**Identification of a crystal with a prescribed effective electron mass among crystals of three elements**

Among 12 crystals of three elements, a crystal with an effective electron mass of 0.15 mₑ within 0.02 mₑ is sought. The candidates are calculated one after another with PBEsol+D3 in GPAW. The band gap of each candidate, known from earlier calculations, is listed in the following table.

| candidate | structure | band gap (eV) |
|---|---|---|
| CdZnS2 | P3m1 | 1.390 |
| AlInAs2 | P-4m2 | 0.765 |
| GaB5P6 | P31m | 0.806 |
| Ga3AsP2 | Cm | 1.016 |
| LiGaS2 | R3m | 1.141 |
| CaSO4 | F-43m | 5.193 |
| CuSbCl4 | P2/m | 0.896 |
| In2SeS | R3m | 0.489 |
| CsNa2As | Heusler | 0.654 |
| ZnGeN2 | R-3m | 0.796 |
| TeSO6 | R-3 | 1.507 |
| CsSrCl3 | cubic perovskite | 5.044 |

Earlier results for crystals of three elements show that those with a larger band gap mostly have a larger effective electron mass. This trend was used to guide the choice of candidates. A value of 0.35 mₑ is found for the first candidate, LiGaS2. The value is too high, and CsNa2As, having a smaller band gap of 0.654 eV, is therefore examined. It gives 0.08 mₑ. The last two results, joined by a straight line, indicate a band gap of approximately 0.780 eV. The candidate closest to this, AlInAs2 (0.765 eV), gives 0.06 mₑ. Against the expected trend, AlInAs2 gives a value further from the target. Evidently the band gap is not the sole factor, and further candidates are examined. To raise the result, a crystal with a larger band gap is selected: Ga3AsP2 (1.016 eV). Its calculation yields 0.16 mₑ. The target of 0.15 mₑ is reached within the tolerance, and the search was completed after four runs with this crystal.